# Which of the crystals that contain germanium has the elastic constant C12 we want?

I look among 11 crystals that contain germanium for one with an elastic constant C12 of 98 GPa, within 4 GPa. Each candidate is calculated separately with SevenNet-0+D3(BJ) in SevenNet 0.13.0.

The table below lists the volume per atom of each candidate, taken from earlier calculations.

| candidate | structure | volume per atom (Å³) |
|---|---|---|
| GeSn2Se6 | P-31m | 25.32 |
| ZrHfGe2O8 | I-4m2 | 11.87 |
| Li2GePbTe4 | I-4 | 32.76 |
| Zn2GeSnO6 | R3 | 10.88 |
| TiNiGe | half-Heusler | 14.76 |
| MgCdGe2O6 | R3 | 10.66 |
| Y4HfGe3O14 | R-3m | 11.72 |
| ScTaSiGeO8 | I-4m2 | 10.95 |
| MgGeO3 | R32 | 9.75 |
| Mg2HfGeO6 | R3 | 10.66 |
| Mg2GeSnO6 | R3 | 10.65 |

In earlier results for crystals that contain germanium, the volume per atom and the elastic constant C12 mostly move in opposite directions: a larger volume per atom usually means a lower elastic constant C12. I let this guide the search. Starting with MgCdGe2O6, I find 141 GPa. Since the value is too high, I move to TiNiGe, whose volume per atom is larger at 14.76 Å³. The result is 136 GPa. The result is above the target. I therefore choose GeSn2Se6, with a larger volume per atom of 25.32 Å³, and get 34 GPa. At this point I have to report that the search found nothing. From the rule I followed and the results collected, the volume per atom of the wanted crystal should lie between 14.76 Å³ and 25.32 Å³. No candidate still on my list has a volume per atom in that range. For comparison, the closest result was TiNiGe's, 136 GPa.